### Selection of a crystal with a given substitution energy from point defects in crystals that contain silicon

Objective: identify which of 11 point defects in crystals that contain silicon has a substitution energy of 1.865 eV, within 0.100 eV. The substitution energy is calculated for one candidate at a time with LDA in VASP.

For each candidate, the change in volume per atom from earlier calculations is as follows.

```
candidate   crystal structure                                                               defect  change in volume (%)
SiC                  wurtzite                                            N-doped, cell of 36 atoms                  -0.4
ZrTiW2Si4                Pmm2                                           Bi-doped, cell of 32 atoms                   2.7
Co3Ni2Si10               C2/m                                           Cu-doped, cell of 30 atoms                   0.7
SiGe3Sn2                 P3m1                                           Sb-doped, cell of 24 atoms                   0.7
Si3Ge5                   P3m1                                           Al-doped, cell of 32 atoms                   0.2
Mg2SiGeN4                  Pc                                            S-doped, cell of 32 atoms                   4.5
Si3N4                  P6_3/m                                           Ga-doped, cell of 28 atoms                   2.1
Si5Sn3                    R3m  P-doped, +1.6% biaxial strain in the (0001) plane, cell of 32 atoms                  -0.6
CoNiSi4                P4/nmm                                           In-doped, cell of 48 atoms                   1.7
TiSi3C4                  P3m1                                            N-doped, cell of 32 atoms                  -0.5
Mg2PtSi              P6_3/mmc                                           Cu-doped, cell of 32 atoms                  -0.3
```

The choice is guided by earlier results for point defects in crystals that contain silicon: in these, the substitution energy is mostly higher where the change in volume per atom is larger. For Cu-doped Co3Ni2Si10, the first crystal calculated, the substitution energy comes out as 1.660 eV. Since the value falls short of the target, the search moves to a larger change in volume per atom. In-doped CoNiSi4, at 1.7 %, gives 1.872 eV. This is the crystal that was looked for. No further candidates are examined.